Which of 11 crystals that contain arsenic has a bulk modulus of 81.4 GPa, within 1.0 GPa? We calculate the bulk modulus with r2SCAN in the unnamed code, one candidate at a time.

Here are the values of mean nearest-neighbour distance for the candidates, known from earlier calculations.

```
candidate       structure  mean nearest-neighbour distance (Å)
ZnAl2SiAs4          I-42m                                 2.40
Ca4BiAsO             I4mm                                 2.63
Ga5InAs6             P3m1                                 2.47
Ga2SbAs            Pmc2_1                                 2.51
Al2Ga4As3P3            P1                                 2.39
LiZnAs       half-Heusler                                 2.56
NbAs              WC type                                 2.63
CsBa2AsBr2          P-6m2                                 3.42
Al4SbAs3            P-43m                                 2.50
Al5Sb4As              I-4                                 2.57
Al6SbAs4P              Cm                                 2.44
```

For crystals that contain arsenic, earlier results point to an opposite trend: a larger mean nearest-neighbour distance mostly means a lower bulk modulus. That trend guides our choice.

Our first calculation is for Al5Sb4As, with a result of 59.1 GPa.

We are too low, which points to a crystal with a smaller mean nearest-neighbour distance. With 2.39 Å, Al2Ga4As3P3 fits, and it gives 80.8 GPa.

This crystal matches the target of 81.4 GPa, so the search ends after two runs.